Which biaxial strain in the (0001) plane gives HfTaC2 (R-3m) a mean nearest-neighbour distance of 2.256 Å, within 0.001 Å? Runs with PBE in VASP settle it. The search is limited to -1.5, -1, -0.5 and 0 %, as runs at other settings are not possible.

The search starts at 0 %, with a result of 2.269 Å. So far the result is too high. Because stretching a crystal usually moves its atoms apart, the search moves to -0.5 %, which gives 2.263 Å. The last two results, joined by a straight line, hit the target at about -1.08 %. A run at -1 %, the nearest setting, gives 2.257 Å. That result is close enough to 2.256 Å. The search stops after three runs.

The table gives every run from this text in the order it was made.

\begin{tabular}{lr}
\hline
strain (\%) & mean nearest-neighbour distance (Å) \\
\hline
0 & 2.269 \\
-0.5 & 2.263 \\
-1 & 2.257 \\
\hline
\end{tabular}